For Sc3AlGaN5 (I4mm), the biaxial strain in the (001) plane giving a volume per atom of 10.519 Å³ within 0.020 Å³ is located with MACE-MPA-0+D3(BJ) calculations in MACE. Results can be obtained at -1.5, -0.75, 0, +0.75 and +1.5 % and at no intermediate or additional settings.

At +0.75 %, a value of 10.556 Å³ is obtained. It is known that stretching a crystal usually gives it more volume. With the current value too high, -0.75 % was therefore chosen next, and 10.366 Å³ was obtained. The target lies between the results at -0.75 % and +0.75 %, so 0 % is tried next. It gives 10.461 Å³. The target of 10.519 Å³ is bracketed by the adjacent settings 0 % and +0.75 %, neither of which is close enough. The best available result is therefore 10.556 Å³, from +0.75 %. A straight line between the two results reaches 10.519 Å³ at approximately +0.46 %.